# A wanted formation energy for In3P2N (Pm) by adjusting the share of In replaced by Al

Sought: the share of In replaced by Al that brings the formation energy of In3P2N (Pm) to −0.214 eV/atom, within 0.030 eV/atom. Each run uses MACE-MPA-0 in MACE 0.3.16. The choice is limited to 0, 33.3, 66.7, 83.3 and 100 %, since calculations are possible at these settings and at no others.

The search begins at 0 %, with a result of −0.046 eV/atom. The search began at the limit of the available settings, and the result there was too high. With only one direction left open, the next run took 33.3 % and returned −0.232 eV/atom. That result is within the tolerance, and the search stops after two runs. Exactly −0.214 eV/atom would fall near 30.1 %, interpolated from the runs.